At which share of Ga replaced by In does the band gap of ScAl2Ga3N6 (Cm) come to 2.690 eV, within 0.070 eV? We answer this with calculations using PBEsol in Quantum ESPRESSO 7.5. The settings available for the runs were 0, 33.3, 66.7 and 100 %, and no others.

The search begins at 66.7 %, with a result of 1.582 eV. The result falls short of the target, and one run gives no direction, so the next run is at 33.3 %. It gives 1.985 eV. Still short of the target after a step in the right direction, we move on to 0 % and get 2.724 eV. The result is within the tolerance, so the search is complete after three runs in total. If we interpolate between the runs, a value of exactly 2.690 eV would lie near 1.5 %.